For Cd2SeS (P3m1), the biaxial strain in the (0001) plane giving a volume per atom of 25.2 Å³, with a tolerance of 0.1 Å³, was searched for. The calculations were carried out at the PBEsol level using VASP. No runs can be carried out except at -4.5, -3, -1.5 and 0 %.

At −3 %, a value of 25.6 Å³ was obtained in the first run. A value that is too high has been obtained up to this point. Since stretching a crystal usually gives it more volume, the setting −4.5 % is selected next, and the result is 25.2 Å³. The tolerance is met, and the search is concluded with two runs in total.